Here is the question. Which of these 9 crystals that contain carbon has a density of 4.662 g/cm³, within 0.100 g/cm³? We calculate the density one candidate at a time, with LDA in CP2K. We do know the mean atomic mass of every candidate. The table lists it:

| candidate | mean atomic mass (u) |
|---|---|
| Si9C (I-4m2) | 26 |
| Si4Ge5Pb2C (P3m1) | 75 |
| Si2Ge5C (P3m1) | 54 |
| Sb6C5O5 (Cm) | 54 |
| Ti2Si3C5 (P3m1) | 24 |
| Ge7SnC4 (Cm) | 56 |
| SnPbCS (R3m) | 92 |
| SiSnC2 (P-4m2) | 43 |
| Si3SnC4 (P3m1) | 31 |

We can lean on earlier results for crystals that contain carbon. In those, the density is mostly higher where the mean atomic mass is higher. So we pick candidates with that in mind. We start with Ti2Si3C5. The result is 3.616 g/cm³. Below target. We go to SiSnC2, with its higher mean atomic mass of 43 u, and get 5.696 g/cm³. A linear estimate from the last two points says the mean atomic mass should be about 34 u. The closest remaining candidate is Si3SnC4, with 31 u. Its result is 4.604 g/cm³. This is close enough to 4.662 g/cm³. So this crystal is the one we wanted.